This search looks for the pressure that brings the density of CdSe (wurtzite) to 5.41 g/cm³ (tolerance 0.02 g/cm³). Calculations use PBE in the unnamed code. The available settings are limited to -2, -1, 0, 0.3, 0.7, 1.5, 3, 5, 7.5 and 10 GPa, and the answer must be sought among these.

We started at 0 GPa and got 5.34 g/cm³. 3 GPa is the next setting to try, since the current value is too low and pressure raises the density. It comes out at 5.66 g/cm³. Drawing a straight line through the last two points puts the target near 0.66 GPa. So next is 0.7 GPa: 5.42 g/cm³. Close enough to 5.41 g/cm³, so we're done.